## A target elastic constant C12 among crystals of space group R-3m

One at a time, 13 crystals of space group R-3m are calculated with MACE-MPA-0 in MACE until one shows an elastic constant C12 of 44 GPa, within 5 GPa. Listed below is the mean nearest-neighbour distance of each candidate, taken from earlier calculations.

```
candidate    mean nearest-neighbour distance (Å)
Zr4HfCN4                                    2.29
Co2Ni3Si10                                  2.32
ZrCr4N5                                     2.09
MgCd2Ag4Sn                                  2.89
HgSnS2                                      2.84
Sn8Sb4BrCl3                                 3.10
In4AuPt                                     2.80
EuZnTe2                                     3.03
Al4NiHg                                     2.45
Ti3Nb2N5                                    2.13
FeCo6                                       2.49
Ga2AsP                                      2.58
ZrTaSi2                                     2.59
```

Among crystals of space group R-3m, a larger mean nearest-neighbour distance has mostly gone with a lower elastic constant C12 in earlier results, and this guides the search.

First comes In4AuPt, with an elastic constant C12 of 51 GPa. With the result above the target, HgSnS2 is chosen for its larger mean nearest-neighbour distance of 2.84 Å. It gives 67 GPa. Against expectation, HgSnS2 led away from the target, so factors besides the mean nearest-neighbour distance matter. The search continues nonetheless. Next, because the value is too high, comes EuZnTe2, whose mean nearest-neighbour distance of 3.03 Å is larger. Its result is 46 GPa. Since this is within the tolerance of the target value, this crystal is the one that was looked for, found after three runs.